At what biaxial strain in the (11-20) plane does the strain normal to the plane of ZnS (wurtzite) reach 1.95 %, to within 0.30 %? In this example we answer that question with Stillinger-Weber calculations in LAMMPS. You cannot pick any setting you like, though. A run can be carried out at -3, -1.5, +1.5 and +3 % only.

We begin at +3 %, which gives -2.65 %.

At the moment the value is too low. It helps to recall that a crystal that is stretched in a plane usually gets thinner across it. Following this, we choose -1.5 %, and the result is 1.86 %.

This lies within the tolerance, so the search is finished after two runs.